Search among crystals that contain arsenic for a set minimum optical phonon frequency

Which of these 9 crystals that contain arsenic has a minimum optical phonon frequency of 165.64 cm⁻¹, within 2.00 cm⁻¹? We calculate the minimum optical phonon frequency one candidate at a time, using PET-OMat-S in UPET. Earlier runs already give the bulk modulus for all candidates. See the table.

| candidate | structure | bulk modulus (GPa) |
|---|---|---|
| SrZrPd2As2 | R3m | 72.1 |
| TaVAsP | Imm2 | 162.3 |
| Ag3AsSe4 | I-42m | 44.5 |
| Al5As3P2 | Cm | 72.6 |
| GaB5As3P3 | P3m1 | 123.5 |
| In2B2SbAs2P | Pmm2 | 72.0 |
| AlGaSbAs | Pmm2 | 53.4 |
| AlGa3InAs5 | R3m | 57.7 |
| Al4GaAsP4 | Cm | 77.9 |

In earlier results for crystals that contain arsenic, bulk modulus and minimum optical phonon frequency mostly rise together. A higher bulk modulus points to a higher minimum optical phonon frequency. The next candidate is picked on that basis. Run 1 is Ag3AsSe4. The minimum optical phonon frequency comes out at 27.45 cm⁻¹. The value falls short. A crystal with a higher bulk modulus should help. TaVAsP, at 162.3 GPa, gives 164.74 cm⁻¹. This is the crystal that was looked for. The search ends after two runs.